Controlling the phonon-limited hole mobility at 300 K of CaSe (rock salt) with the biaxial strain in the (001) plane

The task is to find the biaxial strain in the (001) plane that gives CaSe (rock salt) a phonon-limited hole mobility at 300 K of 40 cm²/(V s) within 1 cm²/(V s). Each run is a PBEsol calculation in Quantum ESPRESSO. Mobilities combine HSE06 bands (VASP) with GGA electron–phonon couplings (Quantum ESPRESSO). We can run the calculations at -1.2, 0, +1.2 and +2.4 % and at no other setting.

The first run is at 0 % and gives 45 cm²/(V s). That is too high, and one run does not show which way to go, so the second run is at +1.2 %. It gives 40 cm²/(V s). With this result inside the tolerance, the search is complete after two runs.